The task is to find the pressure at which the lattice parameter a of Pt (fcc) reaches 3.8988 Å, within 0.0030 Å. Calculations with PBEsol in Quantum ESPRESSO 7.5 answer it. The search is limited to 0, 4, 8 and 16 GPa. Runs cannot be made at any other setting.

At 0 GPa, the first calculation gives 3.9152 Å.

So far the result is too high. Since pressure usually shortens the lattice parameters, the search moves to 4 GPa. That run gives 3.8978 Å.

The result meets the target of 3.8988 Å within the tolerance. The search stops after two runs.

Interpolation between the runs puts exactly 3.8988 Å at about 3.77 GPa.